For HfSnSe2S2 (P3m1), we seek the share of Se replaced by Te at which the lattice parameter c comes to 11.983 Å within 0.030 Å, using PBE+D3(BJ) calculations in the unnamed plane-wave code. Calculations are available only at 0, 16.7, 66.7, 83.3 and 100 %, so the answer must be chosen from these settings.

The search begins at 100 % with a value of 12.591 Å.

The value from the first run, made at a limiting setting, exceeds the target. The search therefore continues on the only side left, where 83.3 % gives 12.414 Å.

A straight line through the two latest results gives about 43 % for the target. The nearest available setting, 66.7 %, yields 12.371 Å.

The change was in the right direction yet fell short, and 16.7 % is tried next, with 12.094 Å as the result.

Still short of the target, the search continues in the same direction at 0 %, which yields 11.985 Å.

This agrees with the target of 11.983 Å within the tolerance, so the search ends after five runs.